## Finding the strain along [001] under uniaxial stress that gives TiSiO4 (C2) a target volume per atom

For TiSiO4 (C2), I searched for the strain along [001] under uniaxial stress that brings the volume per atom to 18.04 Å³ ± 0.05 Å³. All runs used revPBE in SIESTA. In this setup, runs are possible only at 0, +1.5, +3 and +4.5 %.

At +1.5 %, the first result was 18.40 Å³. The value so far is too high. Since stretching a crystal usually gives it more volume, I moved to 0 %, which gave 18.01 Å³. The result lies within the tolerance of the target, so no further runs are needed.